### The elastic constant C11 of crystals of two elements and the selection of a candidate

To find which of 12 crystals of two elements reaches an elastic constant C11 of 317.18 GPa within 20.00 GPa, the candidates are calculated one by one with RPBE in VASP. For each candidate, the volume per atom is already known from earlier calculations and is given in the following table.

```
candidate,structure,volume per atom (Å³)
TiRu,CsCl type,14.9
AlP,zinc blende,21.2
PbS,rock salt,27.8
AlRu,CsCl type,13.8
NbN,rock salt,10.9
CoSi2,fluorite,13.0
SiGe,zinc blende,22.6
TiN,rock salt,9.8
GeTe,rock salt,28.0
GaAs,zinc blende,24.5
InP,zinc blende,27.2
InSb,zinc blende,37.9
```

As earlier results for crystals of two elements show, those with a larger volume per atom tend to have a lower elastic constant C11, which serves as a guide in choosing candidates. Starting with GaAs, the calculation gives 88.26 GPa. The result is too low, so the next candidate should have a smaller volume per atom: AlRu, at 13.8 Å³, which gives 306.54 GPa. This crystal is therefore the one that was sought.